The task here is to find the biaxial strain in the (0001) plane at which Si7SnC8 (R3m) has a minimum direct gap of 2.01 eV, allowing 0.01 eV either way. The calculations use PBE in VASP 6.6.1. The settings at which I am able to carry out runs are -1, -0.5, 0, +0.5 and +1 %.

At 0 % the calculation gives 2.05 eV.
Since the result lies above the target and one run says nothing about the direction, I add a run at -1 %, which gives 1.96 eV.
A linear estimate based on the last two runs gives about -0.44 %. Since -0.5 % is the nearest setting available, I run it and find 2.01 eV.
The result is close enough to the target, so I end the search after three runs.